Finding a crystal with a chosen change in volume per atom among point defects in crystals that contain sulfur

In this example we had 10 point defects in crystals that contain sulfur and wanted to find one with a change in volume per atom of 0.568 %, within 0.100 %. We calculated the change in volume per atom with MACE-MPA-0+D3(BJ) in MACE 0.3.16, one candidate at a time. The following table shows the distance to the site's neighbours for each candidate, taken from earlier calculations.

| candidate | crystal structure | defect | mean distance to neighbours (Å) |
|---|---|---|---|
| Ti2Sn2SeS7 | P3m1 | Ta-doped, cell of 36 atoms | 2.465 |
| SiSnS4 | P-4m2 | Br-doped, cell of 24 atoms | 2.454 |
| Zn3SeS2 | P3m1 | 12.5% N | 1.976 |
| WMoSe2S2 | P3m1 | Fe-doped, cell of 24 atoms | 2.356 |
| GeSnS4 | P3m1 | Sb-doped, cell of 24 atoms | 2.556 |
| MoTeS | P-3m1 | 8.33% Re | 2.699 |
| Ga4Te3S | Cm | Si-doped, cell of 32 atoms | 2.539 |
| BiSb3Te3S3 | R3m | Pb-doped, cell of 30 atoms | 2.939 |
| Cu2ZnSnS4 | I-4 | Rh-doped, cell of 32 atoms | 2.277 |
| As2S3 | P2_1/c | 2.78% Br | 2.751 |

From earlier results we knew that, for point defects in crystals that contain sulfur, the change in volume per atom mostly rose with the distance to the site's neighbours. So when we needed a larger change in volume per atom, we looked at candidates with a larger distance to the site's neighbours. The search started with Zn3SeS2 with 12.5% N. The calculation gave −3.826 %. We were below the target. Following the rule of thumb, we tried MoTeS with 8.33% Re, whose distance to the site's neighbours of 2.699 Å is larger. The result was −0.423 %. We drew a straight line through the last two results. It reached the target at a distance to the site's neighbours of about 2.910 Å, so we took Pb-doped BiSb3Te3S3, the closest remaining candidate at 2.939 Å. It gave 0.700 %. The last value was too high, so we looked for a smaller distance to the site's neighbours. With 2.751 Å, As2S3 with 2.78% Br fit, and it gave 0.630 %. This was the crystal we had been looking for, so the search stopped here.